Which of the strontium-doped crystals has the change in volume per atom I want?

My aim was a crystal with a change in volume per atom of −0.54 %, within 0.10 %, chosen from 10 strontium-doped crystals. I calculated each candidate's change in volume per atom in turn with PBE in GPAW.

Here is the distance to the site's neighbours of each candidate, as found in earlier calculations.

| candidate | crystal structure | defect | mean distance to neighbours (Å) |
|---|---|---|---|
| K | bcc | Sr-doped, cell of 32 atoms | 4.50 |
| BaSi2 | CdI2 type | Sr-doped, cell of 27 atoms | 3.29 |
| La3Si2 | P4/mbm | Sr-doped, cell of 30 atoms | 3.28 |
| LiZnSb | Pmmn | Sr-doped, +0.5% biaxial strain in the (100) plane, cell of 24 atoms | 3.22 |
| CaB6 | Pm-3m | Sr-doped, cell of 56 atoms | 3.06 |
| NaYS2 | R-3m | Sr-doped, cell of 28 atoms | 2.94 |
| LaCu5 | P6/mmm | Sr-doped, cell of 36 atoms | 3.24 |
| CsKF2 | P4/mmm | Sr-doped, cell of 32 atoms | 2.48 |
| K2AgAs | Cmcm | Sr-doped, cell of 32 atoms | 3.75 |
| NaLiC2 | C2 | Sr-doped, cell of 24 atoms | 3.02 |

To pick the next candidate, I leaned on a pattern seen in earlier results for strontium-doped crystals: where the distance to the site's neighbours is larger, the change in volume per atom is mostly smaller.

The first candidate is Sr-doped CaB6, and its change in volume per atom comes out as 0.46 %. Since the value is too high, I chose Sr-doped La3Si2, with a distance to the site's neighbours of 3.28 Å, which is larger. The result is 0.54 %. The result for Sr-doped La3Si2 moved away from the target, against the rule of thumb, so the distance to the site's neighbours is not all that counts. I carried on with the search. Since the value is too high, I chose Sr-doped K2AgAs, with a distance to the site's neighbours of 3.75 Å, which is larger. The result is −0.47 %. That value is what I was looking for, so the search ends with this crystal.